Using PBE in CP2K, we calculate the mean nearest-neighbour distance of 10 crystals of space group R-3m one at a time until one reaches 2.8096 Å, within 0.0300 Å. What we know beforehand is the mean atomic mass of every candidate, listed here:

| candidate | mean atomic mass (u) |
|---|---|
| MnMo3 | 85.70 |
| Hf2CN | 95.75 |
| LiGaS2 | 35.20 |
| Sc3Al2N5 | 25.89 |
| MgAu | 110.64 |
| Ge2Sn3 | 100.28 |
| RbLuS2 | 81.14 |
| ScTaC2 | 62.48 |
| LaAgO2 | 69.69 |
| Zr2Hf2C3N | 73.68 |

Since earlier results for crystals of space group R-3m show that a higher mean atomic mass mostly comes with a larger mean nearest-neighbour distance, we choose the next candidate with this in mind.

The search starts with LaAgO2, for which the result is 2.1692 Å. As this falls short, the next choice is MgAu, whose mean atomic mass of 110.64 u is higher, and its result is 2.8294 Å. The search is thus finished after two runs, since this crystal is the one we set out to find.